From 9 crystals that contain tungsten, a crystal is to be identified whose density of states near the Fermi level is 0.820 states/eV per atom, within 0.020 states/eV per atom. The density of states near the Fermi level is obtained one candidate at a time from rev-vdW-DF2 calculations in CP2K 2026.2. The geometries used here come from a relaxation carried out beforehand with PBE+D3(BJ). Already known for all candidates is the mean atomic mass, listed in the table below.

| candidate | structure | mean atomic mass (u) |
|---|---|---|
| NbWTe2S2 | P3m1 | 99 |
| ReWSe2S2 | P-6m2 | 99 |
| WBiBr | P-6m2 | 158 |
| NbW2SeS5 | Cm | 78 |
| WSbBr | P-6m2 | 129 |
| NbWSe4 | Cm | 99 |
| WAsBr | P-6m2 | 113 |
| WPBr | P-6m2 | 98 |
| WSi2 | I4/mmm | 80 |

Among crystals that contain tungsten, a higher mean atomic mass has in earlier results mostly gone with a higher density of states near the Fermi level, and the search is guided accordingly.

1. Starting with NbWTe2S2, the calculated density of states near the Fermi level is 0.638 states/eV per atom.
2. The value is too low. Taking WAsBr next, whose mean atomic mass is 113 u and thus higher, gives 0.739 states/eV per atom.
3. The last two results, joined by a straight line, point to a mean atomic mass of about 124 u. The nearest candidate left is WSbBr (129 u), which gives 0.747 states/eV per atom.
4. Since the value is too low, a candidate with a higher mean atomic mass is chosen, namely WBiBr (158 u). The calculation gives 0.825 states/eV per atom.

This crystal therefore satisfies the condition, and the search ends after four runs.